Calculations with SevenNet-l3i5+D3(BJ) in SevenNet were used to establish the share of Se replaced by S at which WMo3Te2Se6 (Pm) attained a lattice parameter a of 5.6181 Å, with a tolerance of 0.0100 Å. The grid of settings comprised 0, 33.3, 83.3 and 100 % only.

The search began at 33.3 %, where the value was 5.7168 Å.

A second run was needed to determine the direction, because the value was too high. At 83.3 % it gave 5.6156 Å. The value was within the tolerance, and the search was complete after two runs.